Target: a minimum direct gap of 3.59 eV for MgH2 (CdCl2 type), within 0.02 eV. Variable: isotropic strain. Method: PBE+D3(BJ) in the unnamed code. For this search, runs are limited to -5.78, -4.26, -1.33, 0 and +1.7 %.

A first calculation at -5.78 % gives 3.40 eV. The first run used the outermost setting and gave a value that is too low. Only settings on one side remain, so the next run uses -1.33 %. It gives 3.59 eV. The value is within the tolerance. The search ends.